Out of 13 crystals that contain hydrogen, one is sought whose bulk modulus equals 35.57 GPa within 3.00 GPa. The bulk modulus is computed candidate by candidate with MACE-MPA-0+D3(BJ) in MACE. The starting point is the formation energy of each candidate, taken from earlier calculations. The table lists them.

```
candidate  structure  formation energy (eV/atom)
Cd3H4O5        P-3m1                       −1.21
RbBH8O7          P-1                       −1.43
K4NiPtH4      P4/mmm                       −0.19
NaTeHO4       P2_1/c                       −1.30
Li2PdH4       I4/mmm                       −0.38
CaLiSiHO4       P2_1                       −2.70
AlHO2           Pmmn                       −2.48
AgAsH4O4        P2/m                       −0.88
SrMgFeH6       F-43m                       −0.47
ZnCdH4O4        P2/m                       −1.26
AlHO2           Pnma                       −2.53
CaLiGeHO4       P2_1                       −2.29
LiHO             R3m                       −1.68
```

Earlier results for crystals that contain hydrogen show that the formation energy and the bulk modulus mostly move in opposite directions. This trend guides the choice of candidates.

First, AlHO2 (Pnma) is examined. Its bulk modulus is 153.60 GPa. The result is above the target. Moving to a higher formation energy leads to Li2PdH4, whose formation energy is −0.38 eV/atom. The calculation gives 34.19 GPa. It meets the target of 35.57 GPa within the tolerance. The search ends after two runs.